## The biaxial strain in the (0001) plane at which K4TaInCl12 (R-3m) reaches a target strain normal to the plane

Using PBEsol in GPAW 26.7.0, we look for the biaxial strain in the (0001) plane at which the strain normal to the plane of K4TaInCl12 (R-3m) comes to -1.8 %, with a tolerance of 0.2 %. The calculations are possible at -3, -1.5, +1.5 and +3 % and at no other setting.

The first run, at +1.5 %, gives -1.0 %. The current value is too high, and a crystal that is stretched in a plane usually gets thinner across it. The next setting is therefore +3 %. It returns -1.9 %. This lies within the tolerance of the target, so the search ends after two runs.